### Finding a crystal of the required minimum direct gap among films that contain selenium

We are looking for a crystal with a minimum direct gap of 0.4 eV, give or take 0.1 eV, among 9 films that contain selenium. Each candidate is calculated in turn with PBE, using VASP 6.6.1. From earlier work, the mean nearest-neighbour distance of each candidate is as follows.

| candidate | crystal structure | film | mean nearest-neighbour distance (Å) |
|---|---|---|---|
| MgPbSeS(11-20) | R3m | 8.1 Å | 2.56 |
| Sb2Te2Se(010) | Pm | 14.7 Å | 2.83 |
| Cs3Na6B3Se2O7(100) | – | 9 Å, Se at the surface | 1.99 |
| Mg5Te3Se2(100) | C2/m | 18.3 Å | 2.75 |
| CdSe2(001) | Pa-3 | 6.7 Å | 2.52 |
| In2Sb2Te5Se(010) | Cm | 6.4 Å | 2.75 |
| PbSe(110) | rock salt | 10.9 Å | 2.99 |
| CuSe2(110) | Pa-3 | 4.4 Å | 2.36 |
| Sn2Pb3SeS4(11-20) | R3m | 6.4 Å | 2.64 |

For films that contain selenium, earlier data show a smaller minimum direct gap mostly accompanying a larger mean nearest-neighbour distance. That trend informs which candidate comes next.

A first run on In2Sb2Te5Se(010) returns a minimum direct gap of 0.8 eV. Above target, hence a candidate with a larger mean nearest-neighbour distance: PbSe(110), with 2.99 Å, giving 0.2 eV. By a linear estimate the target sits at a mean nearest-neighbour distance of about 2.91 Å, so the next candidate is Sb2Te2Se(010), with 2.83 Å, the nearest of those left. Result: 0.4 eV. This is the crystal we were looking for, so the search stops here.